Goal: find the biaxial strain in the (001) plane at which the band gap of TlSbO2 (P4mm) reaches 0.97 eV, within 0.01 eV. Calculations with PBE in FLEUR. All structures were relaxed with PBE+D3(BJ) before these calculations. The grid of settings is fixed at -2.25, -1.5, -0.75 and 0 %, so every run has to use one of these.

At 0 % the result is 1.13 eV. Too high on the first run, which already used an extreme setting. The search can only continue on the opposite side. -0.75 % gives 1.07 eV. Drawing a line through the last two results gives about -2.00 %. At -2.25 % the result is 0.97 eV. This is within tolerance of the target, so the search ends.